Our target is a volume per atom of 28.044 Å³ for In4As3P (Pmm2), with a tolerance of 0.060 Å³. The quantity to vary is the biaxial strain in the (001) plane. Calculations are done with PBEsol in VASP. The calculations are limited to the settings -2.4, -1.2, 0, +1.2 and +2.4 %.

The first run is at 0 %. It gives 27.523 Å³. Physics helps here: stretching a crystal usually gives it more volume. The current value is too low. So we move to +2.4 %. Its result is 28.044 Å³. That is close enough to 28.044 Å³. No further run is needed.